Searching crystals that contain cobalt for a target Sommerfeld coefficient

To find a Sommerfeld coefficient of 0.972 mJ/(K²·mol of atoms) within 0.040 mJ/(K²·mol of atoms) among 8 crystals that contain cobalt, the candidates are calculated one by one with PBEsol+DMFT in w2dynamics 1.1.5 on the bands of Quantum ESPRESSO 7.5. The structures were taken from an earlier relaxation with r2SCAN. DMFT describes the paramagnet at 600 K.

For each candidate, the maximum instantaneous d-shell moment is known from earlier calculations and is given below.

\begin{tabular}{lrr}
\hline
candidate & structure & max. instantaneous moment of a d shell (μB) \\
\hline
Al4Co2RhRu & I4/mmm & 1.344 \\
CoAuSn2 & P-3m1 & 1.363 \\
AlGaCo2 & Heusler & 1.342 \\
In8CoCuPd2 & I4/mmm & 1.405 \\
AlCo2Ge2 & P-3m1 & 1.318 \\
TiNbCo4 & P4\_122 & 1.768 \\
Co3NiSi3Ge & R3 & 1.326 \\
Co2Si3Ge & Pn-3m & 1.276 \\
\hline
\end{tabular}

Within crystals that contain cobalt, earlier results link a larger maximum instantaneous d-shell moment to a larger Sommerfeld coefficient in most cases. The candidates are chosen accordingly.

The search starts with In8CoCuPd2, whose Sommerfeld coefficient comes out as 1.476 mJ/(K²·mol of atoms). The result lies above the target. The search therefore moves to CoAuSn2, whose maximum instantaneous d-shell moment is smaller at 1.363 μB, and obtains 1.624 mJ/(K²·mol of atoms). The value for CoAuSn2 departs from the expected trend and moves away from the target. This shows that the maximum instantaneous d-shell moment is not the sole influence. The search continues. To bring the value down, the next candidate is AlCo2Ge2, with a smaller maximum instantaneous d-shell moment of 1.318 μB. Its result is 0.947 mJ/(K²·mol of atoms). This crystal matches the target 0.972 mJ/(K²·mol of atoms), so the search stops here after three runs.